Finding the biaxial strain in its plane that gives NbSeS (single layer) a target film height

We look for the biaxial strain in its plane that brings the film height of NbSeS (single layer) to 3.294 Å, with a tolerance of 0.007 Å. Each run uses PBEsol in GPAW 26.7.0. You can run the calculation only at -3, -1.5, 0, +1.5 and +3 %.

A first calculation at 0 % gives 3.221 Å.
Too low, and with only one point you cannot tell the direction. The next run, at -3 %, gives 3.294 Å.
This lies within the tolerance, so the search stops.